### Which biaxial strain in the (001) plane gives ZrHfO4 (P-4m2) the band gap we want

Using LDA in GPAW, we look for the biaxial strain in the (001) plane at which ZrHfO4 (P-4m2) reaches a band gap of 3.98 eV, allowing 0.02 eV either way. These calculations start from structures that had already been relaxed with PBE. The available settings are -1.6, -0.8, 0, +0.8 and +1.6 %, and no others can be run.

Starting at 0 %, we get 4.15 eV. The value is too high, but one run does not show the direction. We try +1.6 % next and get 3.83 eV.

From a straight line through the last two points, the target should be at roughly +0.85 %. At +0.8 %, the nearest setting, we get 3.99 eV. This is close enough to the target of 3.98 eV, which ends the search after three runs.